## Setting the density of FeP (Pnma) through the strain along [010] under uniaxial stress

At which strain along [010] under uniaxial stress does the density of FeP (Pnma) come to 6.51 g/cm³, within 0.01 g/cm³? I answered this with calculations using PBEsol in VASP. Only -2, -1, 0, +1 and +2 % can be used as settings.

A first run at 0 % results in 6.57 g/cm³.

At this point the result was too high. It is known that stretching a crystal usually lowers its density, so the next run used +1 % and gave 6.54 g/cm³.

A straight line through the last two runs reaches the target at about +2.0 %. The nearest available setting is +2 %, which gives 6.51 g/cm³.

This is within the tolerance of the target, so I stopped the search here.